For CaS (rock salt), the longitudinal speed of sound depends on the share of Ca replaced by Ba. We look for the setting that gives 5.70 km/s, within 0.10 km/s, using PET-OMAD-S in UPET 0.3.1. Only a fixed set of settings can be run: 0, 25, 50 and 100 %.

The search begins at 0 %, and this run gives 6.56 km/s. The first setting tried was the outermost one available. The value it produced was too high. Only one direction is left open. The next run uses 50 % and returns 5.03 km/s. Drawing a straight line through the last two results, we expect the target near 28 %. We run at 25 %, the closest setting available, and obtain 5.63 km/s. The result lies within the tolerance, so no further runs are needed.